For Ru (hcp), we seek the pressure that yields a mean nearest-neighbour distance of 2.6484 Å to within 0.0005 Å, by means of EAM calculations in LAMMPS. The search is restricted to the discrete settings 0, 2, 4 and 8 GPa.

An initial run at 8 GPa yields 2.6418 Å. The present value is too low. Because pressure usually brings the atoms closer together, the appropriate next setting is 4 GPa, and this yields 2.6455 Å.

A linear estimate based on the last two runs places the target near 0.9 GPa. The closest setting available is 0 GPa, which yields 2.6522 Å. The last two runs, joined by a straight line, indicate a setting of about 2.3 GPa. The nearest available choice is 2 GPa, returning 2.6482 Å. Agreement with 2.6484 Å is thus achieved within the tolerance, concluding the search after four runs.

For reference, the complete set of runs is given below in order of execution.

| pressure (GPa) | mean nearest-neighbour distance (Å) |
|---|---|
| 8 | 2.6418 |
| 4 | 2.6455 |
| 0 | 2.6522 |
| 2 | 2.6482 |